Calculations with r2SCAN in VASP 6.6.1, one candidate at a time, are used to find which of 9 crystals with the rutile structure has a transverse speed of sound of 2.95 km/s, within 0.09 km/s. The table below lists the volume per atom for each candidate, taken from earlier calculations.

| candidate | volume per atom (Å³) |
|---|---|
| GeO2 | 9.346 |
| SnO2 | 12.145 |
| CoF2 | 11.519 |
| MgH2 | 9.974 |
| SiO2 | 7.796 |
| NiF2 | 11.011 |
| MgF2 | 10.727 |
| MnF2 | 13.013 |
| FeF2 | 11.986 |

We can be guided by a trend seen before in crystals with the rutile structure: those with a larger volume per atom mostly have a lower transverse speed of sound.

Starting with FeF2, we find a transverse speed of sound of 2.83 km/s.

The value falls short, which points to a crystal with a smaller volume per atom. For CoF2 (volume per atom 11.519 Å³) the calculation yields 2.80 km/s.

For CoF2 the result moved the wrong way. The volume per atom is a useful guide but not a complete one, so we continue. Since the value is too low, we look for a smaller volume per atom. NiF2, at 11.011 Å³, gives 2.96 km/s.

This crystal meets the requirement, and we stop here after three runs.